This report covers a search for the biaxial strain in the (0001) plane that gives ZnS (wurtzite) a band gap of 2.15 eV within 0.01 eV, based on PBEsol calculations in FLEUR. No settings other than 0, +1, +2 and +3 % can be run.

Run 1 at 0 %: 2.17 eV. Setting +2 % was chosen next. The first run, at the end of the available range, had given a value above the target, which leaves only settings on one side. The run with +2 % gives 2.06 eV.

With the target bracketed by 0 % and +2 %, the intermediate setting +1 % is chosen. It gives 2.15 eV. This is within tolerance of the target, and the search ends.

The table below lists all runs described above, in the order in which they were made.

| strain (%) | band gap (eV) |
|---|---|
| 0 | 2.17 |
| 2 | 2.06 |
| 1 | 2.15 |